The question is at which biaxial strain in the (110) plane the minimum direct gap of LaYSc2O6 (I-42m) reaches 3.101 eV, within 0.010 eV. I answered it with PBEsol calculations in GPAW 26.7.0. The setup allows runs at 0, +0.5, +1 and +1.5 % and at no other settings.

At 0 %, the first run gives 3.257 eV. With the first run at the limit of the range giving a value that was too high, every remaining setting lies on one side of it. Next in line was +1 %, which gave 3.107 eV. This meets the target of 3.101 eV within the tolerance, and the search stops after two runs.